The search covers 11 crystals that contain fluorine, looking for one with a volume per atom of 17.8 Å³, within 0.4 Å³. Each candidate is calculated separately with PBE+D3 in CP2K 2026.2. For each candidate, the table below gives its mean atomic mass, which is known beforehand.

| candidate | structure | mean atomic mass (u) |
|---|---|---|
| ZnF2 | fluorite | 34.5 |
| AlPbS2F | P4/mmm | 63.5 |
| CdHgPF | P-6m2 | 90.7 |
| CaMgF4 | Cmmm | 23.4 |
| CsCdF3 | cubic perovskite | 60.5 |
| RbNa3F4 | Pm-3m | 28.8 |
| AsPF10 | P-1 | 24.7 |
| Sr3CdF8 | C2/m | 43.9 |
| LiF | rock salt | 13.0 |
| KF | rock salt | 29.0 |
| LiAgF2 | R-3m | 38.2 |

A pattern from earlier results for crystals that contain fluorine helps here: those whose mean atomic mass is higher mostly have a volume per atom that is larger.

1. First up is CdHgPF, which gives 21.8 Å³.
2. Since the result is too high, the search turns to AlPbS2F, whose mean atomic mass is lower at 63.5 u. Its result is 17.8 Å³.

This is the crystal the search was looking for, found after two runs.